## Selecting among sheets that contain chlorine by electron affinity

We search 14 sheets that contain chlorine for one with an electron affinity of 3.460 eV. A deviation of up to 0.100 eV is accepted. Each candidate is calculated in turn with r2SCAN+D3(BJ) in GPAW.

The band gap of every candidate is known from earlier calculations. It is shown below.

| candidate | form | band gap (eV) |
|---|---|---|
| CdCl2 | parallel, Cl over Cl | 4.5 |
| Zn3CdCl8 | 2 layers | 4.9 |
| Cd2I3Cl | 3 layers | 2.5 |
| MgCd2Cl6 | single layer | 4.9 |
| Mg3ICl5 | 2 layers | 5.7 |
| ScAlCl6 | single layer | 4.4 |
| TiCl3 | 2 layers | 0.6 |
| AlClO | single layer | 7.0 |
| ZnGeCl6 | 2 layers | 3.0 |
| GaTeCl | single layer | 2.7 |
| AgBiCl2O | single layer | 1.4 |
| CaCdCl4 | single layer | 4.8 |
| MgCl2 | 2 layers | 6.9 |
| CuCl2 | single layer | 0.8 |

Among sheets that contain chlorine, a larger band gap mostly goes with a smaller electron affinity. Earlier results show this. We use it to choose the next candidate.

The first crystal tried is GaTeCl. The result is 4.148 eV. This is above the target. A larger band gap should help. ScAlCl6 has a band gap of 4.4 eV, and its result is 4.053 eV. The value lies above the target. So the next candidate should have a larger band gap. We take MgCd2Cl6, whose band gap is 4.9 eV. The result is 3.465 eV. The result lies within the tolerance. So this is the crystal sought.